This search concerns Fe3Ni2Pt (C2/m) and its mean nearest-neighbour distance. The target is 2.5215 Å, with a tolerance of 0.0008 Å. The setting to vary is the biaxial strain in the (001) plane, and the runs use PBE in VASP. We can run calculations at the following settings only: 0, +1, +2 and +3 %.

The search starts at +3 %. The result is 2.5160 Å. The first run was made at a setting at one end of the range, and its value was too low, so only settings on one side remain. The next run therefore uses +2 %, which gives 2.5193 Å. The last two runs define a straight line. That line meets the target at about +1.3 %. The next run is at the nearest available setting, +1 %, and gives 2.5234 Å. The settings +1 % and +2 % are neighbours. The target of 2.5215 Å lies between their results. Neither result is within the tolerance. The closer one comes from +1 %, with 2.5234 Å. A straight line between the two results reaches the target at about +1.5 %.

The table below gives each run in turn. The sequence matches the order of the work.

```
strain (%)  mean nearest-neighbour distance (Å)
3                                        2.5160
2                                        2.5193
1                                        2.5234
```